**Finding the biaxial strain in its plane that gives HfTe2 (single layer) a chosen film height**

Here we search for one setting. What biaxial strain in its plane brings the film height of HfTe2 (single layer) to 3.43 Å? We accept any result within 0.01 Å. The runs use CP2K with PBE. Runs are possible at 0, +1, +2 and +3 %, and at no other setting.

First try: 0 %. This gives 3.54 Å. The first run sat at the edge of the available settings. Its result was too high, so every remaining candidate lies on one side. We try +2 % and get 3.47 Å. Draw a straight line through the last two runs. It reaches the target at about +3.1 %. The nearest available setting is +3 %. It gives 3.43 Å. This is close enough to the target of 3.43 Å. We stop here.